This search determines the biaxial strain in its plane that gives Zr4Se3S5 (single layer) a minimum direct gap of 0.77 eV within 0.02 eV. Each run is a PBEsol calculation in VASP. Results can be obtained for 0, +0.8, +1.6 and +3.2 %, and for no setting in between or beyond.

The search begins at 0 %, which gives 0.66 eV.

Starting from an extreme setting gave a value that is too low. That leaves settings on one side only, and the next run, with +0.8 %, gives 0.76 eV.

The result lies close enough to the target of 0.77 eV, so no further run is needed.